At what share of As replaced by Sb does GaAs (wurtzite) reach a density of 5.28 g/cm³, to within 0.01 g/cm³? Calculations with r2SCAN in the unnamed plane-wave code can settle this. For this one, runs can be done at 0, 25, 50, 75 and 100 % and nowhere in between.

At 25 % the result is 5.36 g/cm³. Too high, but a single run doesn't show the trend. A second run at 75 % gives 5.47 g/cm³. Wrong direction. Trying the other side, at 0 %, gives 5.28 g/cm³. That meets the target within the tolerance, and the search ends here.